### Adjusting uniaxial strain along z to obtain a given volume per atom for Cs (bcc)

Aim: the uniaxial strain along z that brings the volume per atom of Cs (bcc) to 105.79 Å³, within 0.20 Å³. Method: PBEsol in the unnamed plane-wave code. My calculations are restricted to the settings -3, -2.5, -2, -1.5, -1, -0.5, 0, +0.5, +1, +1.5, +2, +2.5 and +3 %, so I cannot evaluate any value in between.

I begin with a run at 0 % and obtain 108.39 Å³. The last run left the value too high. Given that stretching a crystal usually gives it more volume, the next setting should be −2.5 %. With it I get 105.68 Å³. That meets the target of 105.79 Å³ within the tolerance, and the search ends after two runs. Interpolating the results, exactly 105.79 Å³ corresponds to about −2.399 %.